### Biaxial strain in the (010) plane required for a target strain normal to the plane of CsYCdSe3 (Cmcm)

Calculations with PBE in VASP determine the biaxial strain in the (010) plane at which the strain normal to the plane of CsYCdSe3 (Cmcm) comes to −1.24 %, within 0.10 %. Settings other than -2, -1, +1 and +2 % are not available.

Starting at −1 % gives 0.61 %. With the value too high and given that a crystal that is stretched in a plane usually gets thinner across it, the next run uses +2 %. It gives −1.18 %. This meets the target within the tolerance, and no further runs are needed.